# Picking a crystal by volume per atom among crystals with the Heusler structure

Using UPET with PET-OMat-S, candidates from 11 crystals with the Heusler structure are calculated one by one until the volume per atom matches 20.8 Å³ within 0.2 Å³. The following table gives the mean atomic mass, which is known in advance for all candidates:

| candidate | mean atomic mass (u) |
|---|---|
| ZrNi2Sn | 81.8 |
| TiCo2Sn | 71.1 |
| VRh2Sn | 93.9 |
| Al2AuPd | 89.3 |
| Mn2MoSi | 58.5 |
| MgIr2Ge | 120.3 |
| TiBeCo2 | 43.7 |
| InNi2Ag | 85.0 |
| LiIn2Rh | 84.9 |
| TmInAg2 | 124.9 |
| MnFeRh2 | 79.2 |

Earlier results for crystals with the Heusler structure show that those with a higher mean atomic mass mostly have a larger volume per atom, and this guides the choice. Starting with TiBeCo2, the result is 10.9 Å³. The result is too low, so the search moves to a higher mean atomic mass. For MgIr2Ge, with 120.3 u, the value is 14.5 Å³. That is too low, so the next candidate should have a higher mean atomic mass: TmInAg2, with 124.9 u. It gives 20.9 Å³. Since the result lies within the tolerance, the search is over and this crystal is the one sought.